The goal is a volume per atom of 19.774 Å³ for LaAl3Au (I4mm), with a tolerance of 0.060 Å³, and the setting we vary is the pressure. Each run is a MACE-MPA-0 calculation in MACE 0.3.16. We can only run the calculation at a fixed set of settings, namely 0, 1.5, 3 and 6 GPa.

We start at 0 GPa and get 20.965 Å³.
The current value is too high. It is known that pressure lowers the volume per atom. Following that, the next setting is 3 GPa, with a result of 20.292 Å³.
If we draw a straight line through the last two runs, it reaches the target at about 5.3 GPa. The nearest setting we can use is 6 GPa, and that gives 19.742 Å³.
Since this is within the tolerance of the target value, there is no need for another run.